### Search over biaxial strain in the (10-10) plane for a target minimum direct gap of Ga2AsP (P3m1)

The question addressed is at which biaxial strain in the (10-10) plane the minimum direct gap of Ga2AsP (P3m1) reaches 0.73 eV, within 0.02 eV. This is answered by PBEsol calculations in VASP 6.6.1. The runs are limited to -3, -2, -1 and 0 %, and no other settings can be calculated.

A first run was made at 0 %, giving 0.82 eV.

The first run used an extreme setting and gave too high a value. The search can therefore proceed in one direction only, and -1 % is selected next. The result is 0.74 eV. As the target is reached within the tolerance, the search is stopped. Two runs were made in all.